Worked exercise: searching films with (001) faces for a given electron affinity

Problem: among 11 films with (001) faces, find one with an electron affinity within 0.10 eV of 7.11 eV. Method: r2SCAN, in VASP 6.6.1, calculating one candidate after another.

Earlier calculations give the band gap of each candidate, listed in the table below.

```
candidate       crystal structure    film  band gap (eV)
ScTaO4(001)                  P2_1   5.1 Å            3.6
ZnSi2SnO6(001)               C2/c   7.7 Å            3.2
NbNiO4(001)                  P2/c   9.9 Å            0.5
ZrO2(001)                P4_2/mnm   8.1 Å            3.5
CsI3(001)                    Pnma  10.5 Å            2.2
SiO2(001)                P4_12_12   7.1 Å            4.2
Mg4Zn3O7(001)                C2/m  13.4 Å            2.2
CaCl2(001)                   Pnnm   8.2 Å            5.9
YWN3(001)                    C2/c   8.7 Å            1.9
Pb4TeSe2S(001)               C2/m  21.3 Å            0.9
CaMoO4(001)                I4_1/a  11.3 Å            3.7
```

We can be guided by a trend seen before in films with (001) faces: those with a larger band gap mostly have a smaller electron affinity.

We start with Mg4Zn3O7(001). The calculation gives 3.29 eV. This is too low, so we turn to a crystal with a smaller band gap: NbNiO4(001), with 0.5 eV. It gives 7.08 eV. We have found the crystal we were looking for, which ends the search.